At which biaxial strain in the (001) plane does the mean nearest-neighbour distance of FeSb2S4 (Pnma) come to 2.3552 Å, within 0.0009 Å? This question is addressed by r2SCAN calculations performed with VASP. The settings considered here are limited to -2.4, -1.2, 0, +1.2 and +2.4 %.

The search begins at 0 %, where the value is 2.3653 Å.

The present value is too high. Because stretching a crystal usually moves its atoms apart, the appropriate next setting is -2.4 %, and this yields 2.3551 Å.

At -2.4 %, the value of 2.3551 Å lies within tolerance, concluding the search after two runs.